Goal: a lattice parameter a of 2.98 Å for ZrB2 (P6/mmm), within 0.01 Å, by tuning the share of Zr replaced by V. Calculations: PBEsol in VASP. The settings open to me are 0, 33.3, 66.7 and 100 %, and nothing else.

The first run, at 66.7 %, gives 3.04 Å. Above target. One run is not enough to choose a direction, so next is 0 %, giving 3.16 Å. The last step went the wrong way, so I went to 100 %, on the other side. It gives 2.98 Å. Good enough: the result is within tolerance, and I made three runs in total.